**Search over pressure for a set density of BaO (rock salt)**

The question is which pressure brings the density of BaO (rock salt) to 6.19 g/cm³, within 0.07 g/cm³. Calculations with PBE in the unnamed plane-wave code answer it. The available settings are -2, -1, 0, 2.1, 4.5, 15, 22.5 and 30 GPa. No others can be run.

Run one is at 0 GPa. It gives 5.88 g/cm³. The value so far is too low. It is known that pressure raises the density. This points to 4.5 GPa. The run there gave 6.23 g/cm³. The result lies within the tolerance. No further runs are needed. An interpolation between the runs places an exact 6.19 g/cm³ at about 3.99 GPa.